### Target band gap of O (P4_2/mnm): scan over pressure

The question was at which pressure the band gap of O (P4_2/mnm) would come to 1.0 eV, with a tolerance of 0.1 eV. Calculations with r2SCAN+D4 in VASP were used to answer it. The crystal structures had been relaxed beforehand with HSE06+D3. Runs could be carried out only at 0, 2, 4, 6 and 8 GPa.

The first run, at 4 GPa, gave 1.2 eV. This came out too high, but one run alone did not show the direction, so a second run followed at 8 GPa, giving 0.7 eV. The last two runs, joined by a straight line, pointed to about 5.6 GPa. The next run was therefore made at 6 GPa, the nearest available setting, and gave 0.9 eV. That result was close enough to 1.0 eV, so the search stopped after three runs.